At what strain along [1-100] under uniaxial stress does the uniaxial stress of PtSeS (P3m1) come to -1.3 GPa, within 0.3 GPa? I answered this with PBE+D3(BJ) calculations in VASP. For this part of the report, the only settings that could be modelled were -2, -1, +1 and +2 %.

Starting at +1 % gives a value of 1.5 GPa. It is known that more stretching needs more tensile stress. As the result up to this point was too high, this pointed towards -1 %, which gave -1.5 GPa. This lies close enough to the target of -1.3 GPa, and the search was therefore stopped after two runs.